The question is which of 10 crystals that contain antimony has a minimum direct gap of 0.46 eV, within 0.07 eV. I calculated the minimum direct gap for one candidate at a time, with r2SCAN+rVV10 in VASP. The geometries come from an earlier relaxation with PBEsol. That is not the method behind the values here.

This table lists the known mean atomic mass of every candidate.

```
candidate     structure  mean atomic mass (u)
AlIn3Sb4          I-42m                   107
GaAlSb2           I-42d                    85
Al4GaSb5           Imm2                    79
KSbO2              C2/c                    48
SrCd2Sb2          P-3m1                   111
AlGaInSb3          P3m1                    96
AlSb        zinc blende                    74
Al4SbAs2P          Pmm2                    51
Al4Sb3P             R3m                    63
Al2GaInSb4           Pm                    91
```

Among crystals that contain antimony, a higher mean atomic mass mostly goes with a smaller minimum direct gap. That is what earlier results show. It guided my choice here.

1. The search began with AlIn3Sb4. That gives 0.58 eV.
2. That is too high. So the next candidate has a higher mean atomic mass: SrCd2Sb2, at 111 u. It gives 0.42 eV.

This is the one. The search among the crystals stops here.